Which of 10 crystals of space group Cm that contain sulfur has a mean nearest-neighbour distance of 2.532 Å, within 0.010 Å? Candidates are calculated one at a time with PBEsol in VASP.

For all candidates the mean atomic mass is known in advance. The values are:

```
candidate    mean atomic mass (u)
Hg4TeS3                       128
Cu2TeS                         72
Cu2HgSnSeS3                    78
HfSnSe2S2                      87
Cd6SeS5                        76
ZnHgS2                         83
Cu2HgGeSeS3                    72
Ge2Bi2S5                       80
Cu2HgPbSeS3                    89
MgHg3Se2S2                    106
```

For crystals of space group Cm that contain sulfur, earlier results indicate that the mean nearest-neighbour distance is mostly larger when the mean atomic mass is higher. This rule guided the next choice.

For the first candidate, Cu2TeS, the result is 2.278 Å. The value is below the target, and MgHg3Se2S2, with a higher mean atomic mass of 106 u, is tried next. It gives 2.530 Å. The target is met by MgHg3Se2S2, with a value of 2.530 Å.